Among 11 crystals that contain aluminium, I looked for one with a shear modulus of 90 GPa, within 3 GPa, calculating one at a time with SevenNet-l3i5 in SevenNet.

For each candidate, the mean nearest-neighbour distance is known from previous calculations:

```
candidate           mean nearest-neighbour distance (Å)
AlGa2In2P5 (Cm)                                   2.417
AlNO4 (P3_221)                                    1.445
AlGaCdTe4 (I-4)                                   2.693
TiAlAs2 (P-4m2)                                   2.500
SrHfAl2O6 (P4/mmm)                                1.988
Al4Ag3AuO8 (Imm2)                                 1.982
Nb2AlCo7Mo3 (R3m)                                 2.471
Al5GaWO12 (P1)                                    1.900
Al3BSb2As2 (Pmm2)                                 2.443
MgAl2Se4 (spinel)                                 2.573
AlRuBi2O6 (R-3)                                   2.041
```

Earlier results for crystals that contain aluminium show that those with a larger mean nearest-neighbour distance mostly have a lower shear modulus, so I used that to guide the choice.

First up was Al3BSb2As2, with a result of 25 GPa. The value was below the target. Going to a smaller mean nearest-neighbour distance meant Al5GaWO12, at 1.900 Å, which gave 90 GPa. That matches the target of 90 GPa, so the search among the crystals ended here after two runs.